### CdAs2 (I4_122): reaching a target minimum direct gap by varying the biaxial strain in the (001) plane

For CdAs2 (I4_122), the task is to find the biaxial strain in the (001) plane at which the minimum direct gap comes to 1.09 eV, give or take 0.01 eV. The runs were done with r2SCAN in VASP. Before these calculations, the structures were relaxed with PBEsol, which is a different method from the one used for the values here. One thing to be aware of is that the setting cannot be varied freely. Runs are possible at -3, -2, -1 and 0 % and at no other values.

I started at 0 %, which gives 1.18 eV.
Starting at an extreme setting has a useful consequence here: the value was too high, so every remaining candidate lies on the same side. The next run used -2 % and returned 1.09 eV.
This result is within the tolerance, which ends the search.